The question considered here is which biaxial strain in the (001) plane brings the minimum optical phonon frequency of Cu2B2SeS3 (C2) to 77.9 cm⁻¹, to within 0.7 cm⁻¹. It is answered by calculations in the unnamed plane-wave code with PBEsol. Runs were possible at -2, -1, 0, +1 and +2 % only, and the discussion below is confined to these settings.

Beginning at +1 %, the first run returns 89.4 cm⁻¹. Because the value is too high and one run does not show which way to move, a second setting, +2 %, is tried. The result there is 92.0 cm⁻¹. Since the change went the wrong way, the setting is moved to the opposite side, to 0 %. The result there is 86.1 cm⁻¹. Drawing a straight line through the two most recent results, the target would be met at approximately −2.8 %. The calculation is therefore made at −2 %, the nearest available setting, and gives 78.3 cm⁻¹. This is sufficiently close to the target value of 77.9 cm⁻¹, and the search ends here.

All calculations discussed in this section are summarised below in chronological order.

| strain (%) | min. optical phonon at Γ (cm⁻¹) |
|---|---|
| 1 | 89.4 |
| 2 | 92.0 |
| 0 | 86.1 |
| −2 | 78.3 |